# Screening crystals of space group R-3m for a given value of density of states near the Fermi level

The task is to find, among 13 crystals of space group R-3m, a crystal whose density of states near the Fermi level lies within 0.030 states/eV per atom of 0.446 states/eV per atom. Candidates are calculated one after the other with HSE06 in the unnamed plane-wave code. The calculations start from structures that had been relaxed beforehand with r2SCAN. The mean atomic mass of each candidate is already known and is listed below.

```
candidate  mean atomic mass (u)
Pd                       106.42
Zr3C2                     59.54
ScNbC2                    40.47
Pt4GeTe5                 149.09
NiIr                     125.46
Sc2GeSe                   60.38
Sc2GeTe                   72.54
Zr3NbC2N2                 52.33
Pt3Ru2                   157.48
Sc2TeSe                   74.12
Ag3Au2                   143.51
Ta3C2                    113.37
LaZrN2                    64.54
```

Earlier results for crystals of space group R-3m show that those with a higher mean atomic mass mostly have a higher density of states near the Fermi level. This guides the choice of the next candidate.

The search starts with Pd, which gives a density of states near the Fermi level of 1.710 states/eV per atom. The result lies above the target. The next candidate therefore has a lower mean atomic mass: ScNbC2, at 40.47 u, which gives 0.106 states/eV per atom. A straight line through the last two results puts the target at a mean atomic mass of about 54.45 u. Of the candidates left, Zr3NbC2N2 comes nearest (52.33 u), and it gives 0.276 states/eV per atom. The last two results, joined by a straight line, point to a mean atomic mass of about 64.19 u. Running LaZrN2 (64.54 u), the nearest remaining, gives 0.225 states/eV per atom. With LaZrN2, the result moved in the wrong direction, so the mean atomic mass does not fully determine the outcome. The search continues from here. With the value too low, a candidate with a higher mean atomic mass follows. Sc2TeSe, whose mean atomic mass is 74.12 u, gives 0.427 states/eV per atom. This matches the target of 0.446 states/eV per atom, so the search stops with this crystal.